**Finding the pressure that gives MgAl2SnO6 (R32) a chosen lattice parameter a**

This example asks at which pressure the lattice parameter a of MgAl2SnO6 (R32) equals 5.07 Å, to within 0.01 Å. We answer it by calculations in the unnamed code with PBEsol. Calculations are available only at the following settings: 0, 4, 8 and 12 GPa.

A first run at 0 GPa yields 5.10 Å.

The value so far is too high. Since pressure usually shortens the lattice parameters, the next setting should lie on the side this indicates, so we try 4 GPa. It gives 5.07 Å.

With this, the target of 5.07 Å is met within the tolerance, and the search is complete.